Crystals that contain tellurium screened for a target band gap

This search covers 10 crystals that contain tellurium. The goal is a band gap of 3.2 eV, within 0.1 eV. Candidates are calculated one at a time with HSE06 in the unnamed code. The mean atomic mass is already known for each candidate. The table lists it.

```
candidate,structure,mean atomic mass (u)
Ag3TeC3S2N3,Cm,49.4
Mg4TeS3,Cm,40.1
GeSn2Te3Se,Cm,110.3
AlGaCuAgTe4,I-4,97.3
TiTe,WC type,87.7
GaCuTe2,I-42d,97.1
MgCd4Te4Se,R3m,106.3
Ga2Cu2TeS3,C2,61.3
Cu2HgPbTe4,I-42m,130.7
Cu2GeTe3,Cm,97.1
```

The choice is guided by earlier results for crystals that contain tellurium. In those, the mean atomic mass and the band gap mostly move in opposite directions. A higher mean atomic mass therefore points to a smaller band gap.

The first candidate is Cu2HgPbTe4. Its band gap comes out as 0.0 eV. This is too low. So we pick a crystal with a lower mean atomic mass: Ag3TeC3S2N3, with 49.4 u. It gives 3.2 eV. The result is close enough to the target. This crystal is the answer.